Which biaxial strain in the (0001) plane gives AlBAs2 (R3m) a strain normal to the plane of 0.847 %? We accept results within 0.080 %. The calculations use GPAW with PBEsol. The available settings are -2, -1, +1 and +2 %. Runs at any other setting are not possible.

Our first calculation is at +2 %. It yields -0.771 %. With the value too low, and knowing that a crystal that is stretched in a plane usually gets thinner across it, we choose +1 %. This run gives -0.388 %.

By a straight line through the last two runs, the target lies near -2.2 %. The nearest setting is -2 %. It yields 0.802 %. That is within the tolerance, so the search stops here.

The table below lists all runs in the order they were made.

| strain (%) | normal strain (%) |
|---|---|
| 2 | -0.771 |
| 1 | -0.388 |
| -2 | 0.802 |